### Which of the crystals of three elements meets the volume per atom target

Among 9 crystals of three elements, one with a volume per atom of 28.99 Å³, within 0.80 Å³, is sought. Each candidate gets its own PET-OMAD-S calculation in UPET 0.3.1. Candidates with their known mean atomic mass:

```
candidate,structure,mean atomic mass (u)
ZrCdH6,R-3m,26.21
Zn3SiO5,P4/nmm,33.80
TiSnN2,R-3m,48.65
Ti2Si3Ge,P2/c,42.10
Na2Zn3Te4,P-43m,83.61
In5SbAs4,Imm2,99.55
NiSiGe,half-Heusler,53.14
Hf2Ru5N7,C2/m,68.60
TiSiC,I-4m2,29.32
```

For crystals of three elements, earlier calculations found a larger volume per atom mostly where the mean atomic mass is higher. The next candidate is picked on that basis.

1. First candidate: Hf2Ru5N7, with a volume per atom of 9.95 Å³.
2. Since the value is too low, In5SbAs4 is tried next for its higher mean atomic mass of 99.55 u. It gives 29.44 Å³.

The search ends here, with this crystal as the answer.